A target transverse speed of sound among crystals that contain germanium

Let's find which of 14 crystals that contain germanium reaches a transverse speed of sound of 3.18 km/s, within 0.10 km/s. The transverse speed of sound of each candidate comes from PET-MAD-S 1.6 in UPET 0.3.1, one at a time. The table below lists the volume per atom for every candidate, taken from earlier calculations.

| candidate | volume per atom (Å³) |
|---|---|
| TiW3Ge8 (Pm) | 15.83 |
| TiVGe2 (R-3m) | 16.21 |
| YCd2Ge2 (P-3m1) | 23.23 |
| MoGeS4 (Imma) | 19.97 |
| ZnGeCS (Pmm2) | 15.55 |
| Ge3Sn3N8 (R-3m) | 11.53 |
| Si12GeC3 (R3) | 14.68 |
| Si2GeSnC2 (I-4m2) | 15.28 |
| HfGeO4 (Cmmm) | 10.91 |
| GePb6C5 (R3) | 20.89 |
| SiGe3Sn2 (Cmc2_1) | 26.07 |
| CaGa2GeTe (P6_3mc) | 26.20 |
| SiGeO4 (Cmmm) | 8.54 |
| Si7Ge2Sn3C2 (Cm) | 19.89 |

We can lean on what is known for crystals that contain germanium. There, those with a larger volume per atom have mostly shown a lower transverse speed of sound, and this guides the choice. For the first run we take SiGe3Sn2 and get 2.69 km/s. The result is below the target, so we pick a crystal with a smaller volume per atom, namely YCd2Ge2 at 23.23 Å³, and get 2.15 km/s. Against what the rule of thumb suggests, YCd2Ge2 takes us further from the target, which shows the volume per atom isn't the whole story. Since that's too low, we look for a smaller volume per atom. For TiVGe2 the volume per atom is 16.21 Å³, and the result is 3.23 km/s. Since the result is within the tolerance of the target value, this is the crystal we wanted.